Among 11 hafnium-doped crystals, we look for one with a maximum gap near the Fermi level of 1.31 eV, within 0.10 eV. Each candidate is calculated in turn, using r2SCAN in VASP 6.6.1.

We already have the distance to the site's neighbours for each candidate from previous calculations:

```
candidate  crystal structure                      defect  mean distance to neighbours (Å)
InP              zinc blende  Hf-doped, cell of 32 atoms                             2.52
ZrSiC2                  P3m1  Hf-doped, cell of 32 atoms                             2.13
NbAlO4                  C2/m  Hf-doped, cell of 36 atoms                             2.06
CdAs2                 I4_122  Hf-doped, cell of 24 atoms                             2.64
LiZrAlPd               F-43m  Hf-doped, cell of 32 atoms                             2.73
ScAlGaN3                P3m1  Hf-doped, cell of 24 atoms                             2.19
ScNbSi2O8              I-4m2  Hf-doped, cell of 48 atoms                             2.18
GaN                 wurtzite  Hf-doped, cell of 36 atoms                             2.04
ThPtSn          half-Heusler  Hf-doped, cell of 24 atoms                             2.75
YAlO3                    R32  Hf-doped, cell of 40 atoms                             2.14
NbCu3Se4               P-43m  Hf-doped, cell of 32 atoms                             2.51
```

The choice is guided by what earlier results show for hafnium-doped crystals, namely that a larger distance to the site's neighbours mostly comes with a smaller maximum gap near the Fermi level. We start with Hf-doped CdAs2, whose maximum gap near the Fermi level comes out as 0.22 eV. The value is below the target, so we turn to a crystal with a smaller distance to the site's neighbours. For Hf-doped InP, at 2.52 Å, the result is 1.32 eV. The search is therefore over: this crystal meets the requirement.